The mean nearest-neighbour distance of Zn2CdS3 (I-4m2) as a function of the biaxial strain in the (001) plane

For Zn2CdS3 (I-4m2), we look for the biaxial strain in the (001) plane that brings the mean nearest-neighbour distance to 2.3805 Å, allowing a tolerance of 0.0010 Å. Each run is a PBE+D3(BJ) calculation in CP2K. For this question, results are available only for -2, -1, 0, +1 and +2 %.

At −2 %, the first calculation yields 2.3625 Å. We know that stretching a crystal usually moves its atoms apart. With the current value too low, this points to −1 % as the next setting, and the run there gives 2.3691 Å. By a linear estimate through the last two runs, the target lies near +0.7 %. The run at +1 %, the nearest available setting, gives 2.3801 Å. This value is close enough to the target, so the search is finished.